### Finding the share of Ga replaced by Al that gives LuGa3O6 (Cm) its target formation energy

This memo tracks a search: for LuGa3O6 (Cm), what share of Ga replaced by Al brings the formation energy to -3.0770 eV/atom within 0.0400 eV/atom? Each run uses MACE-MPA-0+D3(BJ) in MACE 0.3.16. For this study, runs are limited to 0, 33.3, 66.7 and 100 %, with nothing in between.

We start at 100 % and get -3.3275 eV/atom. The starting run used an end-of-range setting, and the result undershot. Only one side is left to try, so 66.7 % comes next, with a result of -3.0569 eV/atom. The search ends here after two runs: 66.7 % gives -3.0569 eV/atom, within tolerance of the target of -3.0770 eV/atom. For the record, an interpolation between runs puts exactly -3.0770 eV/atom at about 69.2 %.